We seek, among 12 crystals that contain niobium, one with a minimum direct gap of 2.5 eV (tolerance 0.1 eV). Candidates are calculated one by one with HSE06 in VASP.

Earlier calculations give the formation energy of each candidate, listed below.

| candidate | formation energy (eV/atom) |
|---|---|
| NbRuP (half-Heusler) | -0.812 |
| LuNbO4 (I4_1/a) | -3.314 |
| NbCu3Se4 (I-42m) | -0.496 |
| KNbO3 (cubic perovskite) | -2.640 |
| NbRuBi (half-Heusler) | -0.276 |
| NbRuSb (half-Heusler) | -0.669 |
| Nb2MoO8 (Cmm2) | -2.479 |
| NbBiO4 (I4_1/a) | -2.176 |
| NbAlPb2O6 (Fm-3m) | -2.218 |
| NaNbO3 (P4mm) | -2.633 |
| NbRuAs (half-Heusler) | -0.743 |
| YNbO4 (I4_1/a) | -3.370 |

We are guided by earlier results for crystals that contain niobium: where the formation energy is higher, the minimum direct gap is mostly smaller.

Starting with NbBiO4, the calculated minimum direct gap is 4.4 eV.

Since the value exceeds the target, we choose a higher formation energy: NbRuSb (-0.669 eV/atom), which gives 2.3 eV.

From the last two results, a straight line places the target at about -0.813 eV/atom in formation energy. We take NbRuP (-0.812 eV/atom) and obtain 2.5 eV.

The result agrees with the target of 2.5 eV within the tolerance, so this is the crystal sought.